Which of 15 crystals that contain germanium has a transverse speed of sound of 1.5 km/s, within 0.1 km/s? The transverse speed of sound is calculated with MACE-MPA-0 in MACE, one candidate at a time.

For every candidate, earlier calculations provide the mean nearest-neighbour distance, listed below.

\begin{tabular}{lrr}
\hline
candidate & structure & mean nearest-neighbour distance (Å) \\
\hline
Ge5Sn2Pb3 & I-4m2 & 2.7037 \\
Zr2Si3GeN8 & Pm & 1.8113 \\
CdGeN2 & I-42d & 1.9871 \\
ZrSi2GeO8 & Pm & 1.8494 \\
Nb2Co2SiGe & P-4m2 & 2.4682 \\
Si7Ge & P-43m & 2.3758 \\
NiIrGe2 & Pmc2\_1 & 2.4262 \\
SrCuGe3 & Fmm2 & 2.6684 \\
SiGe7Sn2C10 & C2 & 2.0017 \\
Co3Pd3Si2Ge & P-6 & 2.3764 \\
Cr2AlGe & P6\_3/mmc & 2.5853 \\
SiGeSn2 & P-4m2 & 2.6141 \\
GeSnO3 & Cm & 1.9101 \\
ZrTi3Si3Ge & Pm & 2.5208 \\
Al3Pd2Pt2Ge & P1 & 2.5923 \\
\hline
\end{tabular}

Earlier results for crystals that contain germanium show that those with a larger mean nearest-neighbour distance mostly have a lower transverse speed of sound, which helps guide the choice. Candidate one is NiIrGe2, and it gives 2.4 km/s. That is too high, so a crystal with a larger mean nearest-neighbour distance is next: Ge5Sn2Pb3, whose mean nearest-neighbour distance is 2.7037 Å. It gives 1.4 km/s. This crystal meets the target, so the search is done.